For CaOsSeO2 (P4/mmm), a mean nearest-neighbour distance of 2.2185 Å is targeted, with a tolerance of 0.0030 Å. The pressure is varied, and each setting is calculated with PBE in GPAW 26.7.0. The calculations are available only at the following settings: 0, 3, 6, 9 and 12 GPa.

At 0 GPa, the result is 2.2598 Å.
The last result was too high. The correction follows from the fact that pressure usually brings the atoms closer together. The next run was made at 3 GPa. This gave 2.2486 Å.
Following a straight line through the two latest results, the target should lie near 11.1 GPa. The run is made at 12 GPa and yields 2.2025 Å.
A linear estimate puts the target at roughly 8.9 GPa. The nearest setting, 9 GPa, gives 2.2166 Å.
This result lies within the tolerance, so the search ends here.